### A crystal with a set effective electron mass among crystals that contain aluminium

This search looks for an effective electron mass of 0.52 mₑ, within 0.02 mₑ, among 13 crystals that contain aluminium, calculating one candidate at a time with revPBE in GPAW. The geometries used here were relaxed with PBE in an earlier step. The table lists the band gap for each candidate, taken from earlier calculations.

| candidate | band gap (eV) |
|---|---|
| Al4As3P (Pmm2) | 1.420 |
| SrHfAl2O6 (R32) | 3.732 |
| AlInN2O8 (C2) | 3.180 |
| Sc2AlBiO6 (R-3) | 2.889 |
| AlF3 (R-3c) | 7.804 |
| Al2GaInCu4O8 (P2/m) | 1.064 |
| AlGaIn2N4 (Cm) | 0.773 |
| AlGaInP3 (P3m1) | 1.116 |
| YAlIn2N4 (Cm) | 0.705 |
| AlB2SbP2 (P3m1) | 0.643 |
| AlIn3O6 (R3) | 1.650 |
| Al4SbAs2P (P-42m) | 0.682 |
| AlGaCu2O4 (Pnnm) | 1.283 |

Within crystals that contain aluminium, earlier results indicate that the effective electron mass is mostly larger where the band gap is larger. This guides which candidate comes next.

The first candidate is SrHfAl2O6, with an effective electron mass of 0.64 mₑ. Too high, so the search moves to a smaller band gap and takes Sc2AlBiO6 (2.889 eV), which yields 1.65 mₑ. The value of Sc2AlBiO6 went the wrong way, so the band gap does not settle the result on its own. The search continues. A smaller band gap should lower the result, so AlB2SbP2 (0.643 eV) follows and gives 0.36 mₑ. Linear estimate: a band gap of about 0.922 eV. Nearest remaining candidate: Al2GaInCu4O8, at 1.064 eV, giving 0.52 mₑ. The search ends here. This crystal meets the target of 0.52 mₑ.